Among 11 crystals that contain gold, a crystal is sought whose volume per atom is 14.6 Å³, to within 0.5 Å³. For this purpose the volume per atom is calculated candidate by candidate with PET-OMat-S using UPET.

The mean atomic mass of each candidate is already known and is listed in the table below.

\begin{tabular}{lrr}
\hline
candidate & structure & mean atomic mass (u) \\
\hline
FeAuP & P-62m & 94.60 \\
AuPdBi8 & C222 & 197.52 \\
FeAuB8 & C2/m & 33.93 \\
AuPd & CsCl type & 151.69 \\
InNi2Au2Pd2Ge & P3m1 & 113.95 \\
Au3Sn2Sb4 & P-3m1 & 146.15 \\
In2Ag2Au3Bi3 & C2/m & 166.32 \\
BaAu2Sn2 & P4/nmm & 153.74 \\
GaAu4Sb & R3 & 163.23 \\
CuAuSb2 & P-3m1 & 126.01 \\
MgAu2C2 & P-3m1 & 88.45 \\
\hline
\end{tabular}

For crystals that contain gold, a higher mean atomic mass has mostly been found to go with a larger volume per atom in earlier results, and the choice of the next candidate is guided accordingly.

1. The search begins with GaAu4Sb, and its volume per atom is found to be 20.2 Å³.
2. The value is too high. The next candidate is therefore InNi2Au2Pd2Ge, whose mean atomic mass is lower, at 113.95 u, and for which 16.1 Å³ is obtained.
3. From a straight line through the two most recent results, a mean atomic mass of about 95.92 u is expected to meet the target. The next candidate is FeAuP, whose mean atomic mass of 94.60 u comes closest, and the result is 15.2 Å³.
4. If the last two results are joined by a straight line, the target corresponds to a mean atomic mass of about 81.70 u. Among the remaining crystals, MgAu2C2, at 88.45 u, lies nearest. It yields 14.3 Å³.

The target of 14.6 Å³ is met within the tolerance, and the search among the crystals ends here.